Which pressure puts the lattice parameter a of ZrZnAl2N4 (Pm) at 5.3308 Å, allowing 0.0040 Å either way? Runs with MACE-MPA-0 in MACE provide the answer. The calculations could be run only at 0, 3, 6 and 9 GPa.

The first run, at 6 GPa, gives 5.3061 Å. A known effect guides the next step: pressure usually shortens the lattice parameters. The value so far is too low. So the search moves to 3 GPa. That run gives 5.3323 Å. It lies within the tolerance of the target. No further run is needed. By interpolation, the value would hit 5.3308 Å exactly at roughly 3.17 GPa.